### Choosing the pressure to tune the band gap of Ba3ZrSn2O9 (P4/mmm)

We searched for the pressure that brings the band gap of Ba3ZrSn2O9 (P4/mmm) to 1.89 eV within 0.03 eV, using PBEsol in VASP. We can run at 0, 2, 4, 6 and 8 GPa and at no other setting.

The first run, at 0 GPa, gives 1.47 eV.

With the first run at an extreme setting and its value too low, the search can only continue to one side. 4 GPa gives 1.75 eV.

A straight line through the last two runs reaches the target near 6.0 GPa. The nearest available setting, 6 GPa, gives 1.89 eV.

That matches 1.89 eV within tolerance, so the search stops here, after three runs.

Every run, listed in the order it was made:

| pressure (GPa) | band gap (eV) |
|---|---|
| 0 | 1.47 |
| 4 | 1.75 |
| 6 | 1.89 |